### Search among crystals of space group P4/mmm for a target formation energy

Target: formation energy of -0.5129 eV/atom (tolerance 0.0900 eV/atom). Candidates: 16 crystals of space group P4/mmm. Method: PBEsol, VASP 6.6.1, one candidate per run. Values of the mean nearest-neighbour distance, known from earlier calculations, are:

```
candidate,mean nearest-neighbour distance (Å)
WMo3,2.7157
FePt3,2.7193
Ti2CoMo,2.6131
MnSn2,2.7642
MgPbS2,2.8095
Fe2CoPd5,2.6482
NbPbNO2,2.1778
HfNbSiC,2.4213
TiTa4Ru5,2.6959
CsCd4P3,2.7735
SrTi2GeO6,2.0871
TlAuBi2,3.3111
Al2Ru,2.5278
Co6NiPt,2.4579
La2ZnPbO6,2.1543
Ti4Ni3Ir,2.5802
```

Among crystals of space group P4/mmm, a larger mean nearest-neighbour distance has mostly gone with a higher formation energy in earlier results, and the search uses this.

The first candidate is FePt3. Its formation energy is -0.1962 eV/atom.

Too high. Next candidate with a smaller mean nearest-neighbour distance: Ti2CoMo (2.6131 Å), result -0.2623 eV/atom.

Linear estimate from the last two results: mean nearest-neighbour distance ≈ 2.2105 Å. Nearest remaining candidate: NbPbNO2 (2.1778 Å), result -1.5269 eV/atom.

A straight line through the last two results puts the target at a mean nearest-neighbour distance of about 2.5268 Å. Of the candidates left, Al2Ru comes nearest, at 2.5278 Å, and it gives -0.4688 eV/atom.

The result matches -0.5129 eV/atom, so this crystal is the one sought. The search ends after four runs.